**Target formation energy in crystals that contain tungsten**

Goal: find one of 8 crystals that contain tungsten with a formation energy of -0.170 eV/atom, within 0.030 eV/atom. Candidates are calculated one by one with PBEsol in ABINIT.

Candidates and their known mean atomic mass:

```
candidate         mean atomic mass (u)
TaW2Mo (Heusler)                   161
Nb2W (Fmmm)                        123
TaNbW2 (C2/m)                      160
TaW2Mo2C5 (P3m1)                    80
TaNb2W (Heusler)                   138
AlW2 (Fmmm)                        132
CsWN2F (P4/mmm)                     73
BaCaW2O8 (I-4)                      56
```

For crystals that contain tungsten, earlier results link the two properties. Those with a higher mean atomic mass mostly have a higher formation energy. The next candidate is chosen on this basis.

First candidate: CsWN2F. Result: -0.710 eV/atom. Too low. We pick a candidate with a higher mean atomic mass, TaW2Mo2C5 (80 u). The result is -0.230 eV/atom. This falls short. The next candidate, AlW2, has a higher mean atomic mass of 132 u. Its result is 0.028 eV/atom. Above the target, so we move to a lower mean atomic mass. Nb2W has 123 u and gives -0.034 eV/atom. No crystal was found. The mean atomic mass of the wanted crystal is expected to lie between 80 u and 123 u, given the results and the rule that guided the search. None of the remaining candidates falls there. The nearest value came from TaW2Mo2C5: -0.230 eV/atom. The search used four runs in total.